Determination of the strain along [100] under uniaxial stress at which HfVSe4 (Cmmm) attains a specified density

Calculations with PET-OMat-S in UPET are used to establish the strain along [100] under uniaxial stress that gives HfVSe4 (Cmmm) a density of 6.28 g/cm³, to within 0.01 g/cm³. Runs are limited to the following settings: 0, +1, +2 and +3 %.

The search is begun at 0 %, where 6.34 g/cm³ is found.

So far the value is too high. It is known that stretching a crystal usually lowers its density, and the search is therefore moved to +2 %, where 6.28 g/cm³ results. Agreement with the target within the tolerance is reached, and the search is closed, two runs having been made.